Which of the crystals that contain silicon has the wanted bulk modulus?

Here the question is which of 9 crystals that contain silicon reaches a bulk modulus of 158 GPa, give or take 6 GPa. The bulk modulus is computed for one candidate at a time, with AM05 in VASP. The following table collects the formation energy of the candidates, as obtained in earlier calculations.

```json
[
  {"candidate": "NiSi2", "structure": "fluorite", "formation energy (eV/atom)": -0.4761},
  {"candidate": "SiGe", "structure": "wurtzite", "formation energy (eV/atom)": 0.0271},
  {"candidate": "SiGe", "structure": "Pmc2_1", "formation energy (eV/atom)": 0.0203},
  {"candidate": "SiGe", "structure": "R-3m", "formation energy (eV/atom)": 0.0213},
  {"candidate": "W2MoSi6", "structure": "C222", "formation energy (eV/atom)": -0.5072},
  {"candidate": "SiC", "structure": "zinc blende", "formation energy (eV/atom)": -0.2609},
  {"candidate": "SiGe", "structure": "NiAs type", "formation energy (eV/atom)": 0.2719},
  {"candidate": "NiSi2", "structure": "I4/mmm", "formation energy (eV/atom)": -0.1221},
  {"candidate": "SiGe", "structure": "zinc blende", "formation energy (eV/atom)": 0.0159}
]
```

Earlier results for crystals that contain silicon show that those with a higher formation energy mostly have a lower bulk modulus, and we use this to guide the choice.

1. SiGe (NiAs type) is the first candidate. Its result is 85 GPa.
2. This is too low, so we move to a crystal with a lower formation energy: SiGe (zinc blende), with 0.0159 eV/atom. It gives 80 GPa.
3. Contrary to the rule of thumb, SiGe (zinc blende) takes us away from the target. More than the formation energy is at play, so the search continues. Because the last result is too low, the next choice is SiC, a crystal with a lower formation energy (-0.2609 eV/atom). It gives 221 GPa.
4. We next take NiSi2 (I4/mmm), whose formation energy of -0.1221 eV/atom is closest to the linear estimate of -0.1372 eV/atom from the last two results. It gives 155 GPa.

This matches the target of 158 GPa within the tolerance, so this crystal is the one we were looking for, found after four runs.